The aim was to find, among 12 crystals of space group I-4, a crystal whose mean nearest-neighbour distance is 3.24 Å to within 0.04 Å. Each candidate was calculated separately using WC in SIESTA 5.4.2. Below, the candidates are listed with their mean atomic mass, known in advance.

<table>
<tr><th>candidate</th><th>mean atomic mass (u)</th></tr>
<tr><td>Ga2HgS4</td><td>67</td></tr>
<tr><td>Zn2SiSnBi4</td><td>139</td></tr>
<tr><td>La8SnPb5</td><td>162</td></tr>
<tr><td>ZnAu2SiS4</td><td>77</td></tr>
<tr><td>NaGa2AgTe4</td><td>98</td></tr>
<tr><td>MgHgPb2As4</td><td>117</td></tr>
<tr><td>Zn2SiSnSb4</td><td>96</td></tr>
<tr><td>Zn2SiSnAs4</td><td>72</td></tr>
<tr><td>La8Sn5Pb</td><td>137</td></tr>
<tr><td>Ga2HgTe4</td><td>121</td></tr>
<tr><td>Cu2HgSnS4</td><td>72</td></tr>
<tr><td>Cu2ZnSnS4</td><td>55</td></tr>
</table>

For crystals of space group I-4, previous results indicate that the mean atomic mass and the mean nearest-neighbour distance tend to rise together: where the mean atomic mass is higher, the mean nearest-neighbour distance is mostly larger as well. This informs the order of candidates.

The calculation for Zn2SiSnBi4, the first candidate, gives 2.75 Å.

That is too low, so the next candidate should have a higher mean atomic mass: La8SnPb5, at 162 u. It gave 3.25 Å.

With this result, the crystal sought has been found, after two runs.